We sought, among 10 crystals of three elements, a crystal with a band gap of 2.1 eV, within 0.1 eV. The band gap was calculated for one candidate at a time with RPBE in GPAW. The crystal structures had previously been relaxed with PBEsol. The mean atomic mass of each candidate is already known and is listed below.

| candidate | structure | mean atomic mass (u) |
|---|---|---|
| MnPt6Si | P4/mmm | 157 |
| InFe3C | Pm-3m | 59 |
| Lu2CdS4 | spinel | 84 |
| GaInSb2 | P-4m2 | 107 |
| MgB2C2 | P-3m1 | 14 |
| Cu2SeO | C2 | 56 |
| CaAgP | P-62m | 60 |
| ZnCo5O8 | F-43m | 35 |
| SiGeO4 | C222_1 | 27 |
| TiSi3O8 | P2/m | 22 |

Previous results for crystals of three elements show a general tendency for the band gap to be smaller when the mean atomic mass is higher, and candidates were chosen with this in mind.

The first candidate is CaAgP, for which the band gap comes out at 0.0 eV.

The result is under the target, so we moved to MgB2C2, a crystal with a lower mean atomic mass (14 u). Its value is 2.1 eV.

The search thus ends with this crystal, whose value agrees with the target of 2.1 eV within the tolerance.